We look for the biaxial strain in the (0001) plane that brings the volume per atom of FePdSi4 (R-3m) to 13.89 Å³. A deviation of 0.02 Å³ is allowed. The method is r2SCAN, in VASP 6.6.1. We can run the calculation at -2.25, -1.5, -0.75 and 0 % only.

The first run is at 0 %. It gives 14.16 Å³. The current value is too high. Physics tells us that stretching a crystal usually gives it more volume. This points to −0.75 %, which gives 14.03 Å³. A straight line through the last two runs reaches the target at about −1.56 %. The nearest available setting is −1.5 %. It gives 13.89 Å³. That is close enough. The search took three runs.